Among 14 crystals of space group Pm, the search looks for a longitudinal speed of sound of 7.028 km/s, within 0.100 km/s. Each candidate is calculated in turn with MACE-MPA-0 in MACE 0.3.16. Candidates and their volume per atom, known from earlier calculations:

```json
[
  {"candidate": "NiPd2RuSi4", "volume per atom (Å³)": 13.85},
  {"candidate": "Ti3CoSi4", "volume per atom (Å³)": 13.88},
  {"candidate": "In4SbAs2P", "volume per atom (Å³)": 30.43},
  {"candidate": "Fe5CoNi2B8", "volume per atom (Å³)": 7.82},
  {"candidate": "NbPt4MoSi6", "volume per atom (Å³)": 15.02},
  {"candidate": "HfTa2NbV2C4", "volume per atom (Å³)": 12.29},
  {"candidate": "TaNbMo2As8", "volume per atom (Å³)": 17.60},
  {"candidate": "MgZnBi4O12", "volume per atom (Å³)": 14.07},
  {"candidate": "Ni2Pd2SiGe3", "volume per atom (Å³)": 14.62},
  {"candidate": "Mn2FeCo2Ni7", "volume per atom (Å³)": 11.34},
  {"candidate": "YAl3O6", "volume per atom (Å³)": 11.33},
  {"candidate": "MgBe3O4", "volume per atom (Å³)": 8.29},
  {"candidate": "CoPtRu6Si8", "volume per atom (Å³)": 13.72},
  {"candidate": "Ni2Pd2Si3Ge", "volume per atom (Å³)": 13.84}
]
```

Earlier results show a pattern for crystals of space group Pm. Those with a larger volume per atom mostly have a lower longitudinal speed of sound, which guides the next pick.

First: TaNbMo2As8, with a longitudinal speed of sound of 5.620 km/s. Too low, so next is HfTa2NbV2C4, with its smaller volume per atom (12.29 Å³). It comes out at 6.128 km/s. To bring the value up, MgBe3O4 follows, whose volume per atom of 8.29 Å³ is smaller. Result: 10.071 km/s. A linear estimate gives a volume per atom of about 11.38 Å³. The closest remaining candidate is Mn2FeCo2Ni7, at 11.34 Å³, with 6.138 km/s. A straight line through the last two results puts the target at a volume per atom of about 10.65 Å³. Of those left, YAl3O6 comes nearest (11.33 Å³) and gives 6.967 km/s. The match to 7.028 km/s identifies this crystal as the one sought. Five runs were made in all.